# Screening crystals of space group P-43m that contain nitrogen for a target lattice parameter a

Using tblite 0.8.0 with GFN1-xTB, candidates from 9 crystals of space group P-43m that contain nitrogen are calculated one by one until one has a lattice parameter a of 5.10 Å within 0.06 Å.

Already known for every candidate is its mean atomic mass, given here.

| candidate | mean atomic mass (u) |
|---|---|
| Ga4As3N | 64.71 |
| In4AsN3 | 72.03 |
| B4As3N | 35.25 |
| B4SbN3 | 25.88 |
| Al4As3N | 43.34 |
| In4As3N | 87.26 |
| B4PN3 | 14.53 |
| B4AsN3 | 20.02 |
| InB3N4 | 25.41 |

For crystals of space group P-43m that contain nitrogen, a higher mean atomic mass has mostly gone with a larger lattice parameter a in earlier results. The choice is guided by that.

1. Starting with B4SbN3 gives 4.11 Å.
2. Since the result falls short of the target, Ga4As3N follows, with a higher mean atomic mass of 64.71 u, and yields 5.51 Å.
3. That is too high, so a crystal with a lower mean atomic mass is next: Al4As3N, whose mean atomic mass is 43.34 u. It gives 5.33 Å.
4. Too high. Turning to a lower mean atomic mass, the next candidate is B4As3N (35.25 u), which gives 4.48 Å.

No untried candidate has a mean atomic mass between 35.25 u and 43.34 u, which is where the results so far and the search rule place the wanted crystal. The search therefore stops here. Of all results, the one for Al4As3N came closest, with 5.33 Å.